Matching of a target ionisation energy within a set of films that contain silicon

Which of 11 films that contain silicon has an ionisation energy of 5.19 eV, to within 0.10 eV, is determined by calculating one candidate after another with r2SCAN+rVV10 in the unnamed code.

The candidates are listed below together with their band gap, taken from earlier calculations.

| candidate | crystal structure | film | band gap (eV) |
|---|---|---|---|
| Y2Si2O7(110) | C2/m | 16.1 Å | 4.80 |
| SiGeN2O(010) | Cm | 7.5 Å | 2.14 |
| MgSiO3(110) | Cmcm | 7.7 Å | 3.42 |
| WSiC2(11-20) | P3m1 | 4.6 Å | 0.32 |
| Si5C(100) | I-4m2 | 5.4 Å, H-capped | 0.48 |
| Si3PbC4(11-20) | P3m1 | 6.5 Å | 0.53 |
| Sr3SiO(100) | Pnma | 7.1 Å | 0.25 |
| ZrSiO4(101) | I4_1/a | 12.9 Å | 4.09 |
| Si2N2O(110) | Cmc2_1 | 9.4 Å | 4.21 |
| Cs2SiF6(110) | Fm-3m | 6.3 Å | 7.41 |
| SiGe2Pb3C6(10-10) | P31m | 5.2 Å | 0.20 |

Earlier results for films that contain silicon show that those with a larger band gap mostly have a higher ionisation energy. This was used to guide the choice of candidates.

1. Starting with Si2N2O(110), a value of 6.91 eV is obtained.
2. A crystal with a smaller band gap is required because the result lies above the target. SiGeN2O(010), with a band gap of 2.14 eV, is calculated next and gives 6.75 eV.
3. This result is too high, so a crystal with a smaller band gap is taken next: Sr3SiO(100), with a band gap of 0.25 eV. It gives 2.06 eV.
4. With the result below the target, Si3PbC4(11-20) is selected next for its larger band gap of 0.53 eV. This yields 4.55 eV.

The search was concluded without a match. The band gap required to reach 5.19 eV was estimated from the preceding results and the guiding rule to lie between 0.53 eV and 2.14 eV, but none of the untried candidates has a value in that range. The nearest value, 4.55 eV, was found for Si3PbC4(11-20).